### Screening crystals that contain aluminium for a target minimum direct gap

Which of these 14 crystals that contain aluminium has a minimum direct gap of 0.55 eV, within 0.10 eV? I calculated the minimum direct gap one candidate at a time with PBEsol in Quantum ESPRESSO. The table lists the formation energy of each candidate, known from previous calculations.

```
candidate    structure  formation energy (eV/atom)
AlGa4InAs6          Cm                       −0.29
AlInTeC            R3m                        0.26
Al2GaInN4          I-4                       −0.88
Zn2AlGa3O8        R-3m                       −2.07
AlAgPt3O8          R3m                       −0.83
AlGaB2N4         P-42m                       −0.88
Al3Ga2As2P3         Cm                       −0.45
CaZrAl2O6       P4/mmm                       −3.03
Al5SbAs4         I-4m2                       −0.35
ScAlN2          Pmc2_1                       −1.60
Al3InP4          I-42m                       −0.48
AlGaAg2S4          I-4                       −0.65
LaScAlBiO6          Pm                       −2.73
GaAlN2          Pna2_1                       −1.07
```

For crystals that contain aluminium, previous results show the minimum direct gap is mostly smaller where the formation energy is higher. We use this to pick the next candidate.

Al5SbAs4 goes first and comes out at 1.13 eV.

Too high. Going to a higher formation energy, I picked AlInTeC (0.26 eV/atom), which gives 0.55 eV.

This crystal fits the target of 0.55 eV. The search ends here.